This section records a search among 15 crystals of space group Pm for one with a mean nearest-neighbour distance of 2.243 Å, within 0.030 Å. Each candidate was calculated in turn with r2SCAN in VASP 6.6.1.

The table below gives the known mean atomic mass of every candidate.

| candidate | mean atomic mass (u) |
|---|---|
| Ga4AsP3 | 55.84 |
| ZrHfTaSi | 119.69 |
| Al2Ga2Sb3As | 79.20 |
| HfPt7Si8 | 110.55 |
| Mg3Zn2CdO6 | 34.34 |
| Hf2VNiSi4 | 72.37 |
| NiPd2PtSi4 | 72.37 |
| LaLuY2O6 | 58.77 |
| ScAlGa4In2As8 | 73.74 |
| Ta2NbVO10 | 47.55 |
| AlIn5As5P | 83.89 |
| ScAlGa2N4 | 33.43 |
| Al3InPN3 | 33.60 |
| MgCd3O4 | 53.19 |
| NiPdSiGe | 66.46 |

Among crystals of space group Pm, earlier results show that those with a higher mean atomic mass mostly have a larger mean nearest-neighbour distance. I used this to guide the choice.

For the first candidate, ScAlGa4In2As8, the mean nearest-neighbour distance is 2.487 Å. Too high, so I looked for a lower mean atomic mass and took Ta2NbVO10 (47.55 u). The result is 1.834 Å. A straight line through the last two results puts the target at a mean atomic mass of about 63.95 u. Of the remaining candidates, NiPdSiGe comes closest (66.46 u), and it gives 2.364 Å. A straight line through the last two results puts the target at a mean atomic mass of about 62.14 u. Of the remaining candidates, LaLuY2O6 comes nearest, at 58.77 u. It gives 2.262 Å. This crystal meets the target of 2.243 Å, and I ended the search here.